Tuning the minimum direct gap of Ge4Se3S (Pm): a search over biaxial strain in the (001) plane

The aim is to find the biaxial strain in the (001) plane at which the minimum direct gap of Ge4Se3S (Pm) reaches 0.991 eV, to within 0.010 eV. This is determined from calculations with rev-vdW-DF2 in Quantum ESPRESSO. Results can only be obtained for -1, -0.5, 0, +0.5 and +1 %.

At −1 %, the first calculation gives 0.837 eV. With the first result too low at an end of the range, only one side of the settings was left to try. Setting −0.5 % came next and yielded 0.913 eV.

A straight line through the last two runs reaches the target at about +0.01 %. The nearest available setting is 0 %, which gives 0.986 eV. The target is met at 0 %, where the value is 0.986 eV. The search took three runs.